**Finding the biaxial strain in the (001) plane that gives AlGa2N3 (Imm2) a target mean nearest-neighbour distance**

The task is to find the biaxial strain in the (001) plane at which AlGa2N3 (Imm2) has a mean nearest-neighbour distance of 1.9265 Å, to within 0.0005 Å. The calculations use PET-OMat-S in UPET. Only 0, +0.5, +1 and +1.5 % can be chosen as settings for a run.

At 0 %, the starting point, the result is 1.9232 Å. At this point the value is too low. Recall that stretching a crystal usually moves its atoms apart. Following this, we move to +0.5 %, which gives 1.9265 Å. This matches the target of 1.9265 Å within the tolerance, so the search stops after two runs.